With PBEsol in CP2K 2026.2, the density of 13 crystals of space group P6_3/mmc is calculated in turn to find one within 0.20 g/cm³ of 5.82 g/cm³. The mean atomic mass of each candidate is already known:

\begin{tabular}{lr}
\hline
candidate & mean atomic mass (u) \\
\hline
Hf2SN2 & 83.4 \\
In3Cd & 114.2 \\
Na2Te & 57.9 \\
AlInTe3 & 104.9 \\
YAgO2 & 57.2 \\
LaCrGe3 & 81.8 \\
BaAgSb & 122.3 \\
NaNbSe2 & 68.5 \\
NbC & 52.5 \\
BaPdO3 & 58.3 \\
InAuO2 & 85.9 \\
SiGe & 50.4 \\
Ti3SiC2 & 32.6 \\
\hline
\end{tabular}

Among crystals of space group P6_3/mmc, a higher mean atomic mass mostly goes with a higher density, according to earlier results. The search uses this.

The first result, for BaAgSb, is 6.45 g/cm³. This is above the target. A candidate with a lower mean atomic mass should help, and In3Cd has one, at 114.2 u. Its result is 7.58 g/cm³. Against the rule of thumb, In3Cd moved the result away from the target. The mean atomic mass alone does not decide, and the search continues. Since the value is too high, the next choice is Hf2SN2, with a lower mean atomic mass of 83.4 u. The result is 10.03 g/cm³. Moving to Hf2SN2 took the result away from the target, so the mean atomic mass is only a rough guide. The search goes on. Next is SiGe, whose mean atomic mass of 50.4 u is lower. Its result is 3.82 g/cm³. Linear estimate from the last two results: a mean atomic mass of about 61.0 u. Next is BaPdO3, nearest at 58.3 u, giving 6.49 g/cm³. Through the last two results, a straight line meets the target near a mean atomic mass of 56.3 u. YAgO2, with 57.2 u, is closest of those left and gives 5.82 g/cm³. The search therefore ends here with the crystal sought.